At which biaxial strain in the (001) plane does the density of SiGe5N8 (F-43m) reach 6.364 g/cm³, within 0.010 g/cm³? Calculations with PET-MAD-S 1.6+D3(BJ) in UPET answer this. Only the values -3, -2, -1 and 0 % can be sampled in the calculations.

At 0 %, the first run gives 6.288 g/cm³. The value is too low at this point. We moved to -1 %, since stretching a crystal usually lowers its density. The new value is 6.363 g/cm³. This value is close enough to the target. The search is complete after two runs.